**On the biaxial strain in the (0001) plane required for a specified strain normal to the plane in MoTe2 (P6_3/mmc)**

Calculations with rev-vdW-DF2 in Quantum ESPRESSO are used to find the biaxial strain in the (0001) plane at which the strain normal to the plane of MoTe2 (P6_3/mmc) matches 0.734 %, with a tolerance of 0.200 %. Runs were possible at -3, -1.5, +1.5 and +3 % only, and the discussion below is confined to these settings.

A first run is made at +3 %, yielding −1.493 %.
At +1.5 %, the calculation gives −0.749 %. This setting was selected because the preceding value was too low and because a crystal that is stretched in a plane usually gets thinner across it.
The straight line defined by the last two results crosses the target at roughly −1.5 %. The run at −1.5 %, the nearest setting, gives 0.791 %.
The result agrees with the target of 0.734 % to within the tolerance, so no further runs are required.